At which strain along [110] under uniaxial stress does the density of CdS (zinc blende) come to 4.799 g/cm³, within 0.006 g/cm³? This was determined from Stillinger-Weber calculations in LAMMPS 22 Jul 2025. Calculations can be carried out at -2, -1, 0, +1 and +2 % only.

A first calculation was made at −1 %, giving 4.858 g/cm³. The value so far is too high. Since stretching a crystal usually lowers its density, the next run uses 0 %, which gives 4.830 g/cm³. A linear estimate from the last two runs puts the target at about +1.1 %. The closest setting available, +1 %, was used and gives 4.803 g/cm³. The target of 4.799 g/cm³ is thus met within tolerance, and the search stops here.

Each of the runs discussed above is collected in the table that follows, ordered as they were run.

```json
[
  {"strain (%)": -1, "density (g/cm³)": 4.858},
  {"strain (%)": 0, "density (g/cm³)": 4.830},
  {"strain (%)": 1, "density (g/cm³)": 4.803}
]
```